We now seek, among 11 crystals of space group Pm-3m, a crystal with a volume per atom of 25.98 Å³, allowing 1.00 Å³. The volume per atom is obtained with r2SCAN in the unnamed plane-wave code for one candidate after another. The following table lists the known mean atomic mass of every candidate.

| candidate | mean atomic mass (u) |
|---|---|
| Os | 190.23 |
| Ti3AgN | 53.10 |
| Bi | 208.98 |
| Ta | 180.95 |
| Li3HS | 10.78 |
| Cd | 112.41 |
| Cs | 132.91 |
| Ga | 69.72 |
| Na3TeH | 39.52 |
| B | 10.81 |
| La | 138.91 |

Within crystals of space group Pm-3m, earlier results show a higher mean atomic mass mostly paired with a larger volume per atom, and this is what guides the choice here.

The search starts with La. Its volume per atom is 35.89 Å³. Too high. Following the rule of thumb, we choose Cd, whose mean atomic mass of 112.41 u is lower, and find 25.54 Å³. Its result lies within the tolerance of the target, so this is the crystal sought, found after two runs.